For AlFeRe2 (Pmmm) we seek the biaxial strain in the (001) plane that brings its density to 14.290 g/cm³, allowing a tolerance of 0.008 g/cm³. The calculations are run with PBEsol in VASP 6.6.1. Runs are available at -2.25, -1.5, -0.75 and 0 % only, so the answer must be sought among these settings.

At 0 % the calculation gives 14.156 g/cm³.

As the current value is too low and stretching a crystal usually lowers its density, the search moves to -0.75 %. This gives 14.248 g/cm³.

The last step went the right way but not far enough, so we go further, to -2.25 %. This gives 14.320 g/cm³.

A straight line through the last two runs reaches the target at about -1.62 %. The nearest available setting is -1.5 %, which gives 14.294 g/cm³.

The value is now close enough to 14.290 g/cm³, and no further runs are needed.